Using MACE with MACE-MPA-0, I searched for the biaxial strain in the (0001) plane at which the strain normal to the plane of NiMoP2 (P-3m1) comes to -0.68 %, within 0.10 %. Calculations were possible at -1.6, -0.8, +0.8 and +1.6 %, and at no other settings.

The first calculation, at -0.8 %, gives 0.74 %. A crystal that is stretched in a plane usually gets thinner across it. Given that the value is too high, +1.6 % is the sensible next setting, and it gives -1.34 %. A linear estimate gives about +0.84 %. The closest available setting is +0.8 %, with -0.71 %. Close enough to the target of -0.68 %. Done after three runs.